Using MACE-MPA-0 in MACE, I searched for the biaxial strain in the (001) plane at which Si4SnC5 (Imm2) has a volume per atom of 11.57 Å³, to within 0.01 Å³. The available runs cover -1, -0.5, 0, +0.5 and +1 % and nothing in between.

I start at -0.5 % and get 11.51 Å³. With the value too low, I used what is known from physics: stretching a crystal usually gives it more volume. That pointed me to 0 %, and the run gave 11.57 Å³. That is within the tolerance, so I ended the search here after two runs.